We look for the biaxial strain in the (010) plane at which ZrTiO4 (P2/c) has a density of 4.12 g/cm³, within 0.01 g/cm³, and run MACE-MPA-0 calculations in MACE to find it. For this question, the data set offers runs at -1, 0, +1 and +2 % and nowhere else.

The search begins at +1 %, which gives 4.16 g/cm³. Because the value is too high and stretching a crystal usually lowers its density, the search chooses +2 % next. That run returns 4.12 g/cm³. That matches the target of 4.12 g/cm³ within the tolerance, and the search ends after two runs.